Solving for pressure at a prescribed bulk modulus of LiZnP (half-Heusler)

Task: find the pressure at which LiZnP (half-Heusler) has a bulk modulus of 118 GPa (tolerance 2 GPa). Method: PBEsol, in VASP 6.6.1. Restriction: the setting is limited to 0, 3, 6 and 12 GPa.

The first run is at 3 GPa and gives 83 GPa. Below the target, with no direction known from a single run. Run 2, at 0 GPa: 70 GPa. The last two runs, joined by a straight line, put the target near 11.1 GPa. Run at 12 GPa, the closest available: 118 GPa. This is within the tolerance, and the search ends.

All runs described above are listed below in the order in which they were made.

\begin{tabular}{lr}
\hline
pressure (GPa) & bulk modulus (GPa) \\
\hline
3 & 83 \\
0 & 70 \\
12 & 118 \\
\hline
\end{tabular}